### Finding the biaxial strain in the (110) plane that gives AlPt3 (Cu3Au type) the wanted in-plane stress

The question here is at which biaxial strain in the (110) plane the in-plane stress of AlPt3 (Cu3Au type) reaches -5.08 GPa, within 0.70 GPa. I answer it with calculations using r2SCAN in VASP 6.6.1. For reference, the settings that can be run are -1.6, -0.8, +0.8 and +1.6 %. Values in between cannot be computed directly.

At +1.6 % the result is 6.43 GPa. So far the result is too high. It is known that more stretching needs more tensile stress. That points to +0.8 % as the next setting, and it gives 3.32 GPa.

A straight line through the last two runs reaches the target at about -1.36 %. The nearest available setting is -1.6 %, which gives -6.84 GPa. With the target between the runs at -1.6 % and +0.8 %, the next one is at -0.8 %, giving -3.43 GPa. No setting reaches the target of -5.08 GPa within the tolerance. The neighbouring settings -1.6 % and -0.8 % give results on either side of it, but neither is close enough. The closest is -0.8 %, with -3.43 GPa. A straight line between the two results reaches the target at about -1.19 %.